This search examines 14 crystals of space group P2/m for a volume per atom of 19.30 Å³, with a tolerance of 0.70 Å³. Each candidate is calculated individually with SevenNet-l3i5+D3(BJ), using SevenNet 0.13.0. For all candidates, the mean atomic mass is available in advance, as shown below.

| candidate | mean atomic mass (u) |
|---|---|
| YAgH4O4 | 26 |
| RbY2AgF8 | 44 |
| Bi4Te4SO | 139 |
| HfSnS4 | 71 |
| ZrTi3O8 | 30 |
| Bi4Se3S3 | 117 |
| ZrPtS4 | 69 |
| HfSeS | 97 |
| W2Se3S | 106 |
| SnSeS | 77 |
| Sc5AlN6 | 28 |
| TiPtS4 | 62 |
| Hf3TiS8 | 70 |
| SnPbI4 | 139 |

In earlier results for crystals of space group P2/m, the crystals with a higher mean atomic mass mostly also have a larger volume per atom. The search makes use of this.

Starting with Sc5AlN6, one obtains a volume per atom of 10.77 Å³. Since the result is too low, the search moves to a higher mean atomic mass. The candidate ZrPtS4, whose mean atomic mass is 69 u, gives 19.36 Å³. This crystal therefore meets the target of 19.30 Å³, and the search concludes after two runs.